Candidates from a set of 11 crystals that contain strontium are calculated one at a time with SevenNet-0 in SevenNet, until one shows a bulk modulus of 111.3 GPa within 5.0 GPa.

Earlier calculations provide the volume per atom for every candidate, as the following table shows.

```
candidate,structure,volume per atom (Å³)
Sr2CaO3,P-3m1,16.45
Ba3SrCa2O6,P-62m,18.46
SrZrC4,C2/m,14.26
Sr2ScTaO6,P4/mmm,13.66
Sr2ZrHfO6,C2/m,14.15
Sr4TaRhO8,C2/m,14.67
Sr2GeTe3,P-3m1,33.98
Ba2SrCaCu4Bi4,C2/m,28.97
Sr2RuPbO6,P4/mmm,14.58
SrHf2PbO6,Amm2,14.18
Sr4HfNb3O12,P-1,13.64
```

In earlier results for crystals that contain strontium, the bulk modulus is mostly lower where the volume per atom is larger. This guides which candidate we examine next.

The first candidate, Sr2GeTe3, gives 32.2 GPa. The value falls short of the target, and we choose Sr2CaO3, whose volume per atom is smaller at 16.45 Å³. It gives 85.9 GPa. Being below the target, this points to a crystal with a smaller volume per atom, and Sr2ScTaO6, at 13.66 Å³, yields 149.5 GPa. The straight line through the last two results meets the target at a volume per atom of about 15.34 Å³, so Sr4TaRhO8, with 14.67 Å³, comes next. It gives 114.5 GPa. This crystal meets the requirement, and no further candidates need checking.